The task is to find the pressure at which the minimum direct gap of BN (wurtzite) reaches 8.174 eV, within 0.005 eV. This is determined by calculations with LDA in Elk. The input structures were relaxed with PBE prior to this work. Runs are limited to 0, 2, 4 and 8 GPa.

At 0 GPa, the calculated value is 8.127 eV. Starting from an end setting gave a result that is too low. The search therefore proceeds in the one direction left open, to 2 GPa, where the result is 8.153 eV.

The linear estimate is 3.6 GPa. The next run is therefore at 4 GPa, and it gives 8.177 eV. The result is within the tolerance, so no further runs are needed. Total: three runs.

The table below gives the complete sequence of runs.

\begin{tabular}{lr}
\hline
pressure (GPa) & minimum direct gap (eV) \\
\hline
0 & 8.127 \\
2 & 8.153 \\
4 & 8.177 \\
\hline
\end{tabular}